Which strain along [001] under uniaxial stress gives SiO2 (rutile) the minimum direct gap I wanted

I wanted to find the strain along [001] under uniaxial stress at which SiO2 (rutile) has a minimum direct gap of 5.364 eV, give or take 0.010 eV, and used LDA in SIESTA to get there. I can only run the calculations at 0, +0.75, +1.5 and +2.25 %, so the answer has to come from one of those settings.

My first run was at 0 %, which gives 5.658 eV. With the first run placed at one end of the range of settings and its result too high, all remaining candidates lie on a single side. Among them, +1.5 % comes next, and it gives 5.461 eV. Fitting a straight line to the last two points puts the target near +2.24 %, so I ran the closest available setting, +2.25 %, and got 5.362 eV. That meets the target within the tolerance, after three runs.

I've put every run from above into the table below, in chronological order.

| strain (%) | minimum direct gap (eV) |
|---|---|
| 0 | 5.658 |
| 1.5 | 5.461 |
| 2.25 | 5.362 |